At which biaxial strain in the (0001) plane does the Fermi velocity of ZrMoN2 (P-3m1) reach 3.74 ×10⁵ m/s, within 0.02 ×10⁵ m/s? I answer this with PBE calculations in CP2K 2026.2. Keep in mind that the calculations cover just -4.5, -3, -1.5 and 0 %. Values in between were not computed.

The first calculation is at −4.5 %. It gives 3.89 ×10⁵ m/s. Too high on the first run, at a setting that cannot be pushed further: so the remaining candidates all lie on one side. The next run uses −1.5 % and gives 3.62 ×10⁵ m/s. I fit a straight line to the last two runs and read off about −2.8 %. The run at −3 %, the nearest available setting, gives 3.75 ×10⁵ m/s. The result lies within the tolerance, so I am done after three runs.